**Which pressure gives Ti3SnPb2O9 (P4/mmm) the wanted mean nearest-neighbour distance**

The aim is to find the pressure at which Ti3SnPb2O9 (P4/mmm) has a mean nearest-neighbour distance of 2.1132 Å, to within 0.0010 Å. Calculations use r2SCAN in VASP 6.6.1. Calculations can be done at 0, 2, 4 and 6 GPa only, which sets the resolution of the answer.

The search begins at 0 GPa, which gives 2.1265 Å. The current result is too high, and pressure usually brings the atoms closer together. The search accordingly continues with 4 GPa and obtains 2.1125 Å. The result is close enough to 2.1132 Å, and no further runs are needed.